Here's the question: at which biaxial strain in the (111) plane does the Fermi velocity of Ag (fcc) reach 14.764 ×10⁵ m/s, to within 0.009 ×10⁵ m/s? We answer it with r2SCAN calculations in the unnamed plane-wave code. The runs available to us cover -1.5, -0.75, 0, +0.75 and +1.5 %, and nothing in between.

At 0 %, the first calculation comes out at 14.735 ×10⁵ m/s. The result is too low. To find out which way to go, we need a second point, taken at +1.5 %, and it comes out at 14.670 ×10⁵ m/s. Drawing a straight line through these two points, the target falls at roughly −0.67 %. We go to −0.75 %, the closest setting we can use, and get 14.780 ×10⁵ m/s. Between −0.75 % and 0 % the result crosses 14.764 ×10⁵ m/s, but those are neighbouring settings and neither lands within the tolerance. We stop here. The best we have is −0.75 %, giving 14.780 ×10⁵ m/s, and a linear estimate puts the crossing at about −0.48 %.